# Locating a wanted Debye temperature among crystals that contain carbon

Among 10 crystals that contain carbon, the search looks for a Debye temperature of 713.32 K, within 20.00 K. Each candidate receives its own calculation with PET-MAD-S 1.6 in UPET 0.3.1. For each candidate, the volume per atom is already known from earlier calculations:

| candidate | volume per atom (Å³) |
|---|---|
| Hf3NbC2N2 (Cm) | 11.8 |
| Hf3TaSiC (Aem2) | 16.0 |
| Zr2CN (Pmmm) | 12.7 |
| HfSiC2 (Pm) | 12.4 |
| GaIn3Tl4C6 (Pm) | 17.8 |
| SiGe6Sn4C (Cm) | 24.0 |
| Nb4CS3 (P3m1) | 14.8 |
| HfTi5C3N3 (Cm) | 10.2 |
| Ti4TaC2N3 (R3m) | 10.0 |
| Hf2TaCN2 (Pm) | 11.5 |

For crystals that contain carbon, earlier results link a larger volume per atom to a lower Debye temperature in most cases. The choice of the next candidate follows this trend.

The first candidate is Hf3TaSiC. Its Debye temperature is 369.67 K. That is too low, so the next candidate has a smaller volume per atom: Ti4TaC2N3, with a volume per atom of 10.0 Å³. It gives 718.66 K. With this match, the search concludes after two runs.